Which of 9 crystals of space group P-6m2 has a shear modulus of 29.6 GPa, within 1.0 GPa? The shear modulus is calculated with PET-MAD-S 1.6+D3(BJ) in UPET, one candidate at a time.

The mean nearest-neighbour distance of each candidate, known from earlier calculations:

| candidate | mean nearest-neighbour distance (Å) |
|---|---|
| InTe | 2.8155 |
| AlBAsN | 1.8665 |
| Ga4Se3S | 2.4233 |
| GaBAsN | 1.8865 |
| In2SeS | 2.5828 |
| Ga4Te3Se | 2.5225 |
| WMoTe4 | 2.7227 |
| InBAsN | 1.9982 |
| In4Se3S | 2.6130 |

The choice is guided by earlier results for crystals of space group P-6m2: where the mean nearest-neighbour distance is larger, the shear modulus is mostly lower.

Calculated first, InTe has a shear modulus of 14.1 GPa. Below the target. A smaller mean nearest-neighbour distance is tried with Ga4Se3S (2.4233 Å), which gives 21.3 GPa. Joining the last two results by a straight line points to a mean nearest-neighbour distance of about 1.9712 Å. Among the rest, InBAsN, at 1.9982 Å, is closest. Its result is 33.8 GPa. No match found. The expected mean nearest-neighbour distance runs from 1.9982 Å to 2.4233 Å, based on the results so far and the search rule. No untried candidate lies in this interval. The nearest result was that of InBAsN, at 33.8 GPa.